### A search among crystals that contain aluminium for a given mean nearest-neighbour distance

Target: a mean nearest-neighbour distance of 2.50 Å, within 0.03 Å. Candidates: 11 crystals that contain aluminium. Method: PBEsol in VASP, one candidate per run.

For each candidate, the known mean atomic mass is given below.

```
candidate,mean atomic mass (u)
AlGaP2S8 (C2),34.59
Al2NiCuRu2 (P4mm),63.06
Al4AsN3 (P-43m),28.11
AlGaB2N4 (R3m),21.79
Al3GaAsP3 (Amm2),39.81
AlGaNi2 (Heusler),53.52
Al4CO4 (Cmc2_1),20.44
ZnAl3 (Cu3Au type),36.58
YSc2AlN4 (Cmmm),32.73
TaMn2Al (Heusler),79.45
TiNbAl2Rh4 (Pmm2),75.80
```

Among crystals that contain aluminium, those with a higher mean atomic mass mostly have a larger mean nearest-neighbour distance, according to earlier results. The search uses this trend. First, TaMn2Al: the mean nearest-neighbour distance is 2.57 Å. Too high, so a crystal with a lower mean atomic mass is tried: TiNbAl2Rh4, at 75.80 u, which gives 2.58 Å. The result for TiNbAl2Rh4 moved away from the target, against the rule of thumb. So mean atomic mass is not all that counts. The search goes on. Since the value is too high, we try Al2NiCuRu2. Its mean atomic mass of 63.06 u is lower. The result is 2.52 Å. This crystal matches the target of 2.50 Å. No further candidates are needed.